**A target maximum zone-centre phonon frequency without LO shift among crystals that contain nitrogen**

A maximum zone-centre phonon frequency without LO shift of 567 cm⁻¹, within 10 cm⁻¹, is the target for a search among 13 crystals that contain nitrogen. Each candidate is calculated in turn with PET-OMAD-S in UPET.

The mean nearest-neighbour distance of each candidate is known from earlier calculations and is listed below.

<table>
<tr><th>candidate</th><th>mean nearest-neighbour distance (Å)</th></tr>
<tr><td>Nb2MoCN2 (P3m1)</td><td>2.155</td></tr>
<tr><td>Hf2Ta5N7 (C2/m)</td><td>2.179</td></tr>
<tr><td>SrN2 (I4/mmm)</td><td>1.658</td></tr>
<tr><td>ZrTiN (Cmmm)</td><td>2.134</td></tr>
<tr><td>YGaBiN3 (P3m1)</td><td>2.299</td></tr>
<tr><td>YSc4AlN6 (C2)</td><td>2.190</td></tr>
<tr><td>Ti2IN (P-6m2)</td><td>2.367</td></tr>
<tr><td>Hf2TiC2N (P3m1)</td><td>2.219</td></tr>
<tr><td>GaB3Sb2N2 (P3m1)</td><td>1.922</td></tr>
<tr><td>Ga7P3N4 (R3m)</td><td>2.060</td></tr>
<tr><td>Y2Al3Ga3N8 (Pm)</td><td>1.931</td></tr>
<tr><td>Sc5InN6 (Cm)</td><td>2.132</td></tr>
<tr><td>HfMoN (Pmn2_1)</td><td>2.121</td></tr>
</table>

Among crystals that contain nitrogen, a larger mean nearest-neighbour distance has mostly gone with a lower maximum zone-centre phonon frequency without LO shift in earlier results. The choice of candidate is guided by this.

1. The search starts with Hf2Ta5N7, which gives 638 cm⁻¹.
2. A larger mean nearest-neighbour distance is sought because the last value is too high. The candidate Hf2TiC2N (2.219 Å) is taken and gives 663 cm⁻¹.
3. The result for Hf2TiC2N moved away from the target, against the rule of thumb, so the mean nearest-neighbour distance is not all that counts. The search is continued. With the result too high, YGaBiN3 is calculated next, as its mean nearest-neighbour distance of 2.299 Å is larger. The value obtained is 569 cm⁻¹.

This is the crystal that was looked for. The search is concluded after three runs.